Goal: a minimum optical phonon frequency of 85.5 cm⁻¹, to within 2.0 cm⁻¹. The candidates are 8 crystals that contain zinc. HSE06 calculations in VASP 6.6.1 are run for one at a time.

We start from earlier calculations. They give the following mean nearest-neighbour distance for the candidates.

| candidate | mean nearest-neighbour distance (Å) |
|---|---|
| ZnO (wurtzite) | 1.9826 |
| CsZnAs (P-6m2) | 2.9234 |
| ZnSnP2 (I-42d) | 2.4266 |
| ZnSiN2 (R-3m) | 1.9806 |
| ZnTe (P6_422) | 2.6959 |
| ZnGeN2 (R-3m) | 2.0703 |
| HfZnN2 (R-3m) | 2.2067 |
| CsZnP (P-6m2) | 2.8433 |

Earlier results for crystals that contain zinc show a trend. Those with a larger mean nearest-neighbour distance mostly have a lower minimum optical phonon frequency. This guides the choice.

For CsZnAs, the first candidate, the calculation gives 60.3 cm⁻¹. That is too low. So a crystal with a smaller mean nearest-neighbour distance comes next: ZnSnP2, whose mean nearest-neighbour distance is 2.4266 Å. It gives 86.9 cm⁻¹. The result matches 85.5 cm⁻¹ within the tolerance. The search among the crystals stops here.